### Locating the pressure at which AlNi (CsCl type) attains a required density

This section describes a search for the pressure at which the calculated density of AlNi (CsCl type) equals 6.13 g/cm³ within 0.02 g/cm³. All runs used PBE as implemented in SIESTA 5.4.2. Runs are available at 0, 4, 8 and 12 GPa and at no other settings.

The initial setting of 0 GPa results in 5.89 g/cm³.
The current value is too low. As pressure raises the density, the appropriate next setting is 4 GPa, and this yields 6.01 g/cm³.
A straight line through the last two runs reaches the target at about 8.0 GPa. The nearest available setting is 8 GPa, which gives 6.14 g/cm³.
As this falls within the tolerance, the search stops, having taken three runs in total.